For CsF (rock salt), we look for the biaxial strain in the (001) plane at which the maximum zone-centre phonon frequency without LO shift equals 134.12 cm⁻¹ within 1.00 cm⁻¹. Each run uses PBEsol in Quantum ESPRESSO. The setting must come from the list 0, +1.5, +3 and +4.5 %, as these are the only values at which a run is possible.

We start the search at 0 %, which gives 114.94 cm⁻¹.

An extreme setting starts the search, and its result falls short of the target. This leaves candidates on one side only. Among them, +3 % comes next and gives 134.59 cm⁻¹.

Here the result reaches the target of 134.12 cm⁻¹ within the tolerance, and the search ends.

Interpolating between the runs, we expect exactly 134.12 cm⁻¹ at about +2.93 %.